Which of 12 crystals that contain cadmium has a volume per atom of 32.1 Å³, within 0.8 Å³? We calculate the volume per atom for one candidate at a time, with MACE-MPA-0+D3(BJ) in MACE.

Each candidate's mean atomic mass is already available:

```
candidate    structure  mean atomic mass (u)
ZnCd2SnO4           Pm                    59
Al2CdS4         spinel                    42
MgCdO2            P3m1                    42
CdBi2O6         Pmn2_1                    70
La2CdSnO6       P2_1/c                    60
Mg2Cd4Te5Se         Cm                   101
Cd2PbI6            R3m                   133
CdS          NiAs type                    72
Y2CdSe4         spinel                    87
Zn3CdSn2O6        Pmm2                    53
Cd2AsPSe6           R3                    80
Mg3Zn2CdTe6       P3m1                    90
```

In earlier results for crystals that contain cadmium, the volume per atom mostly rises with the mean atomic mass, so a higher mean atomic mass points to a larger volume per atom. This guides our choice. First comes CdS: 20.1 Å³. The result is below the target, so we move to a higher mean atomic mass. The crystal Mg3Zn2CdTe6, at 90 u, gives 32.0 Å³. This crystal meets the target within the tolerance, and the search ends after two runs.